Selecting a crystal from crystals with the wurtzite structure by its elastic constant C13

Among 12 crystals with the wurtzite structure, a crystal with an elastic constant C13 of 69.6 GPa is sought, with a tolerance of 2.0 GPa. Each candidate is calculated in turn, using MACE-MPA-0 in MACE. The candidates are listed below together with their mean nearest-neighbour distance. Each value is taken from earlier calculations.

| candidate | mean nearest-neighbour distance (Å) |
|---|---|
| CdS | 2.57 |
| InSb | 2.86 |
| HgSe | 2.72 |
| InAs | 2.68 |
| BAs | 2.09 |
| BeTe | 2.47 |
| InN | 2.19 |
| BeSe | 2.26 |
| GaSb | 2.68 |
| GaP | 2.39 |
| CdO | 2.22 |
| MgSe | 2.60 |

For crystals with the wurtzite structure, earlier results link mean nearest-neighbour distance and elastic constant C13. Those with a larger mean nearest-neighbour distance mostly have a lower elastic constant C13. This relation guides the choice.

The first candidate, HgSe, gives 26.5 GPa. Since the result is too low, BeSe is chosen next for its smaller mean nearest-neighbour distance of 2.26 Å. It yields 45.7 GPa. Being below the target, this calls for a candidate with a smaller mean nearest-neighbour distance. BAs, at 2.09 Å, gives 90.5 GPa. A straight line through the last two results puts the target at a mean nearest-neighbour distance of about 2.17 Å. Of the crystals left, InN comes nearest (2.19 Å) and gives 69.5 GPa. With this result, the target of 69.6 GPa is met within the tolerance. The crystal sought has thus been found.